The biaxial strain in the (0001) plane at which AlPO4 (P6_3mc) attains a prescribed density

The aim is to determine the biaxial strain in the (0001) plane at which the density of AlPO4 (P6_3mc) reaches 1.84 g/cm³ to within 0.01 g/cm³. The question is addressed through calculations with PBE+D4 in CP2K 2026.2. Runs were possible at -2.4, -1.2, 0, +1.2 and +2.4 % only, and the discussion below is confined to these settings.

Beginning at 0 %, the first run returns 1.89 g/cm³. At +2.4 %, the calculation gives 1.83 g/cm³. This setting was selected because the preceding value was too high and because stretching a crystal usually lowers its density. As this value is within the tolerance of the target, the search is concluded, having required two runs in total. An interpolation between the runs places the exact value of 1.84 g/cm³ at approximately +2.00 %.